Control of volume per atom in MnFeNi6 (P4/mmm) by biaxial strain in the (100) plane

For MnFeNi6 (P4/mmm), the biaxial strain in the (100) plane is sought at which the volume per atom equals 11.262 Å³ to within 0.009 Å³. Each run uses PET-OMat-S in UPET. The available settings are limited to 0, +0.5, +1 and +1.5 %.

At 0 %, the first run yields 11.151 Å³. Given that stretching a crystal usually gives it more volume and that the present value is too low, the next run uses +0.5 %. Its result is 11.199 Å³. Drawing a straight line through the last two results gives about +1.16 % for the target. We use +1 %, the nearest available setting, and obtain 11.245 Å³. Moving further in the same direction, to +1.5 %, gives 11.288 Å³. Since 11.262 Å³ falls between the results for the neighbouring settings +1 % and +1.5 %, and neither result is within the tolerance, no setting is accepted. The closest is +1 %, with 11.245 Å³. A straight line through both results meets the target at about +1.20 %.